Candidates: 8 crystals that contain boron. Target minimum direct gap: 2.1 eV, within 0.1 eV. Method: PBE0 in PySCF 2.15.1, one candidate at a time. All crystal structures come from an earlier relaxation with PBEsol. Below, each candidate appears with its known mean atomic mass.

```
candidate,mean atomic mass (u)
GaB2PN2 (P3m1),25.06
B2SbAs (P3m1),54.58
AlB2PN2 (P3m1),17.93
InBN2 (P-4m2),38.41
BN (zinc blende),12.41
ScB3N4 (P3m1),16.68
InB2PN2 (P3m1),32.57
AlB2SbP2 (P3m1),38.72
```

The choice is guided by earlier results for crystals that contain boron. There, a higher mean atomic mass usually means a smaller minimum direct gap.

The search starts with InBN2. The result is 2.8 eV. Too high. AlB2SbP2, with a higher mean atomic mass of 38.72 u, comes next. It yields 2.1 eV. This is the crystal sought. The search ends after two runs.